Suppose we want the mean nearest-neighbour distance of AlIn2Cu3O6 (C2/m) to be 1.933 Å, give or take 0.001 Å. What strain along [100] under uniaxial stress is needed? Calculations with optB88-vdW, using SIESTA 5.4.2, will tell us. You cannot pick any setting you like, though. A run can be carried out at -1, 0, +1 and +2 % only.

We begin at 0 %, which gives 1.925 Å. At the moment the value is too low. It helps to recall that stretching a crystal usually moves its atoms apart. Following this, we choose +1 %, and the result is 1.933 Å. This is within the tolerance, so the search ends here.